Which of the 9 crystals of space group P2/m that contain phosphorus reaches a lattice parameter a of 6.7021 Å, within 0.0700 Å, follows from calculations with PET-OMAD-S in UPET, run for one candidate at a time. For every candidate, the mean atomic mass is already known and appears in the table.

```
candidate  mean atomic mass (u)
Ga2AsP                     61.3
V2PNO                      32.6
Sc4Sb2AsP                  66.2
Y4Sb2AsP                   88.1
TaAsP                      95.6
InAgPBr                    83.4
SnPbPBr                   109.2
SnPbPCl                    98.1
Nb2PNO                     49.4
```

For crystals of space group P2/m that contain phosphorus, earlier results link a higher mean atomic mass to a larger lattice parameter a in most cases. The choice of the next candidate follows this trend.

The first result, for TaAsP, is 7.6290 Å. That is too high, so the next candidate has a lower mean atomic mass: Sc4Sb2AsP, with a mean atomic mass of 66.2 u. It gives 6.7229 Å. The crystal therefore fits the target, which ends the search.